## Worked example: which of the films that contain niobium has the wanted ionisation energy

Problem: which of 11 films that contain niobium has an ionisation energy of 6.483 eV, within 0.100 eV? We calculate the ionisation energy one candidate at a time, with PBE in CP2K 2026.2. The geometries used here come from an earlier relaxation with PBEsol.

Earlier calculations provide one number per candidate, the band gap. The table shows them.

| candidate | crystal structure | film | band gap (eV) |
|---|---|---|---|
| YNbSN2(11-20) | P-6m2 | 5.5 Å | 1.115 |
| Cs2NbCuSe4(100) | Fddd | 5.7 Å | 0.249 |
| Nb2O5(010) | Pmmn | 12.9 Å | 1.155 |
| NbSiC2(11-20) | P6_3mc | 6.4 Å | 0.511 |
| YNbO4(001) | P2_1 | 5.3 Å | 2.416 |
| NbGaO4(110) | C2/m | 10.8 Å | 3.363 |
| Na2TaNbO6(11-20) | R-3 | 8.2 Å | 2.555 |
| LiNbO3(0001) | R-3 | 14.2 Å | 3.985 |
| ScNbO4(100) | Pmn2_1 | 10.2 Å | 2.552 |
| NbCuO3(11-20) | R-3c | 5.1 Å | 1.673 |
| NbSeBr(001) | F-43m | 10.3 Å | 0.220 |

We can use a trend found in earlier results for films that contain niobium. In these crystals, the ionisation energy is mostly higher where the band gap is larger. That guides our choice.

1. A first calculation for YNbSN2(11-20) yields an ionisation energy of 5.424 eV.
2. The result falls short of the target. The next candidate should have a larger band gap. We take YNbO4(001), whose band gap is 2.416 eV, and obtain 3.560 eV.
3. This is unexpected. The result for YNbO4(001) is further from the target, although its band gap pointed the other way. Other factors besides the band gap must matter. We carry on. We are below the target. We therefore move to a larger band gap. The candidate LiNbO3(0001) has 3.985 eV and gives 6.910 eV.
4. The linear estimate gives a band gap of 3.785 eV. The best match left is NbGaO4(110), at 3.363 eV. The calculation gives 7.248 eV.
5. For NbGaO4(110), the value went the wrong way. So the band gap does not fully determine the outcome. The search goes on. We are above the target. We therefore move to a smaller band gap. The candidate Na2TaNbO6(11-20) has 2.555 eV and gives 6.534 eV.

The value matches the target within the tolerance. This crystal is the one sought, found after five runs.